For CdF2 (fluorite), the pressure is varied until the mean nearest-neighbour distance equals 2.2849 Å within 0.0030 Å. Each run is a PET-OMAD-S+D3(BJ) calculation in UPET. The accessible settings are limited to 0, 3, 6, 9 and 12 GPa.

The first run, at 0 GPa, gives 2.3215 Å. Value so far: too high. Known behaviour: pressure usually brings the atoms closer together. Next setting: 3 GPa, result 2.3022 Å.

The last two runs, joined by a straight line, give an estimate of about 5.7 GPa. The next run is at 6 GPa, the nearest setting available, and gives 2.2856 Å. This is within tolerance of the target, and the search ends.